I searched for the biaxial strain in the (001) plane that gives LiCuBr2 (P-4m2) a band gap of 3.001 eV, accepting a deviation of 0.004 eV. All runs used B3PW91 with PySCF. The crystal structures had been relaxed with PBE+D3(BJ) before these calculations. The available settings are limited to -1.5, -0.75, 0, +0.75 and +1.5 %, so the answer has to be taken from among these.

At +0.75 %, the calculation gives 2.990 eV.

The value is below the target. Since one point does not indicate the direction, I tried 0 % next, which gave 3.001 eV. With the result inside the tolerance, the search stops at this point.